The question here is at which share of Ti replaced by Ta the lattice parameter c of TiSi (Pnma) reaches 5.0128 Å, within 0.0006 Å, and calculations with PBE in VASP 6.6.1 are used to answer it. It should be kept in mind that the available settings are restricted to 0, 6.25, 12.5 and 25 %, and no calculation can be performed between or beyond them.

The search opens with a run at 25 %, which gives 5.0171 Å.

The search began at an end of the available settings, where the result proved too high. With every remaining option on the opposite side, the natural next step was 6.25 %, and it produced 5.0125 Å.

With this value inside the tolerance, the search comes to an end.

Interpolating between the runs, one would reach exactly 5.0128 Å at about 7.47 %.